Locating a desired Fermi velocity among crystals of two elements

Using PBEsol+SOC in FLEUR, the Fermi velocity was computed candidate by candidate to find, among 11 crystals of two elements, one at 3.6 ×10⁵ m/s within 0.3 ×10⁵ m/s. The crystal structures had been relaxed with PBE before these calculations.

The mean atomic mass, already known for every candidate, is listed in the following table.

| candidate | structure | mean atomic mass (u) |
|---|---|---|
| BiTe | rock salt | 168.29 |
| ScPd3 | Cu3Au type | 91.05 |
| InCd | WC type | 113.61 |
| TiMo | Cmmm | 71.91 |
| TiPd3 | Cu3Au type | 91.78 |
| SrSi | Cmcm | 57.85 |
| Li3La | Fm-3m | 39.93 |
| Ta2Ag | CdI2 type | 156.59 |
| CdPd | WC type | 109.41 |
| YTe | rock salt | 108.25 |
| LaMg3 | Fm-3m | 52.96 |

Among crystals of two elements, a higher mean atomic mass had mostly gone with a higher Fermi velocity in earlier results, and this was used to select the next candidate. The first candidate was BiTe, with a calculated Fermi velocity of 10.2 ×10⁵ m/s. This result was too high, so a crystal with a lower mean atomic mass was taken next: ScPd3, with 91.05 u, gave 3.6 ×10⁵ m/s. The search among crystals ended here, as this candidate matched the target within the tolerance.